At which strain along [100] under uniaxial stress does Ba3Ti2SnO9 (Cmmm) reach a density of 6.49 g/cm³, within 0.01 g/cm³? We settle this with rigid-ion Morse calculations done in LAMMPS 22 Jul 2025. We can run the calculation at -2.4, -1.2, 0, +1.2 and +2.4 %, but not at settings between these values.

A first run at -2.4 % yields 6.53 g/cm³.

Our current value was too high. Physics helps here: stretching a crystal usually lowers its density. That fixes the side of the next setting, 0 %, and the run there gave 6.45 g/cm³.

A straight line through the last two runs reaches the target at about -1.2 %. The nearest setting available is -1.2 %, and it gives 6.49 g/cm³.

This lies close enough to the target value of 6.49 g/cm³, so no further runs are needed.